# Which of the crystals of space group R3 that contain oxygen has the wanted band gap

Which of 11 crystals of space group R3 that contain oxygen has a band gap of 2.55 eV, within 0.10 eV? I calculated the band gap for one candidate at a time, using PBE in SIESTA. Before these calculations, the structures were relaxed with r2SCAN, a different method.

Below is the mean atomic mass of each candidate, which is already known.

| candidate | mean atomic mass (u) |
|---|---|
| Cd2SiSnO6 | 46.8 |
| MgCdSiGeO6 | 33.3 |
| LaScFeBiO6 | 54.5 |
| AlIn3O6 | 46.7 |
| Mg2HfGeO6 | 39.6 |
| Mg2TiGeO6 | 26.5 |
| MgZrCdGeO6 | 39.7 |
| Y3AlO6 | 39.0 |
| MgCdGeSnO6 | 42.4 |
| YAlIn2O6 | 44.2 |
| Zn2SiSnO6 | 37.4 |

In earlier results for crystals of space group R3 that contain oxygen, the band gap was mostly smaller where the mean atomic mass was higher. I took this as the guide for the search.

First candidate: MgCdSiGeO6, giving 2.69 eV. Above the target. Zn2SiSnO6 has a higher mean atomic mass, 37.4 u, and gives 2.53 eV. So this crystal is the one that was wanted, and no further candidates need to be checked.